Our aim is to tune the pressure until the density of Ti (hcp) equals 4.93 g/cm³ within 0.03 g/cm³, with every step computed using PBEsol in VASP. In answering it, we can draw only on calculations at 0, 4, 8, 12 and 16 GPa, the settings at which runs are possible.

Starting at 0 GPa, we obtain 4.78 g/cm³. The result up to this point is too low. It is known that pressure raises the density, so the setting has to be shifted accordingly, and with 4 GPa the calculation gives 4.93 g/cm³. This lies within the tolerance of the target, so the search ends here.